The task is to set the pressure so that the lattice parameter c of GaBN2 (P-6m2) is 6.555 Å, give or take 0.040 Å. We use HSE06+D3 calculations in VASP. The runs are limited to 0, 1, 2, 3 and 4 GPa.

We start at 0 GPa. The result is 7.266 Å. It is known that pressure usually shortens the lattice parameters. The current value is too high, so the next setting was 2 GPa. This run gave 6.713 Å.

The last two runs give a linear estimate of about 2.6 GPa. The nearest available setting is 3 GPa. It gives 6.547 Å. That is close enough to the target of 6.555 Å. The search stops here.

Table of all runs, in the order they were carried out:

```
pressure (GPa),c (Å)
0,7.266
2,6.713
3,6.547
```